Among 13 films that contain selenium, one is sought whose ionisation energy lies within 0.1 eV of 5.5 eV. Candidates are calculated one after the other, using r2SCAN+D3(BJ)-ATM in the unnamed plane-wave code.

Earlier calculations give the band gap of each candidate. They are listed below.

```
candidate,crystal structure,film,band gap (eV)
Nb2Se3(010),P2_1/m,5.2 Å,0.4
Zr5Si5Se4O16(001),–,"13 Å, Se at the surface",0.7
Bi2SeO6(110),Ccce,10.7 Å,3.2
In2AgAsSe2(100),I-4m2,4.3 Å,0.6
Sr3Ca3Ti6Se4O14(100),–,"8 Å, Se at the surface",1.2
CuBSe2(110),I-42d,5.6 Å,1.0
Na2Nb2SeO5(10-11),–,"9 Å, Se at the surface",2.8
ZnHg2Te2Se(010),–,"13 Å, Se at the surface",0.7
RuPSe(010),P2_1/c,5.9 Å,0.4
InAgSe2(110),I-42d,8.6 Å,1.5
AlCuSe2(110),I-42d,8.0 Å,1.7
Rb2Se(110),antifluorite,17.2 Å,2.0
SrAlGaSe4(100),P4/nbm,3.8 Å,2.9
```

Among films that contain selenium, those with a larger band gap mostly have a higher ionisation energy. The search uses this as a guide.

First candidate: Zr5Si5Se4O16(001), with an ionisation energy of 5.0 eV.

Too low. Sr3Ca3Ti6Se4O14(100) is chosen next for its larger band gap of 1.2 eV. The result is 7.0 eV.

Above the target. The search turns to CuBSe2(110), whose band gap is 1.0 eV, a smaller value. Its result is 5.5 eV.

This crystal is the one sought. The search ends.